Calculations with LDA in GPAW 26.7.0 are performed on one candidate at a time to find which of 12 crystals that contain nitrogen has a density of 8.5 g/cm³, within 0.4 g/cm³.

The table below lists the known mean atomic mass of each candidate.

| candidate | structure | mean atomic mass (u) |
|---|---|---|
| B3PN2 | P-6m2 | 15.24 |
| CuPN2 | I-42d | 30.63 |
| TaW2N3 | R32 | 98.44 |
| ScInN2 | P4/mmm | 46.95 |
| AlGa2P2N | I-4m2 | 40.40 |
| SiGe5N8 | Pm | 35.95 |
| Al2InP2N | I-4m2 | 40.79 |
| B2SbN | P-6m2 | 39.35 |
| Hf2CN4 | P-3m1 | 60.72 |
| HfTaCN | P4/mmm | 96.36 |
| HfTiCN | P4/mmm | 63.09 |
| InN | WC type | 64.41 |

For crystals that contain nitrogen, it is known from earlier results that the density is mostly higher where the mean atomic mass is higher. This relation served as a guide in the search.

1. Calculation of B2SbN as the first candidate yields 3.8 g/cm³.
2. This result is too low, so a crystal with a higher mean atomic mass is taken next: InN, with a mean atomic mass of 64.41 u. It gives 8.5 g/cm³.

This crystal meets the target within the tolerance and is thus the one being looked for.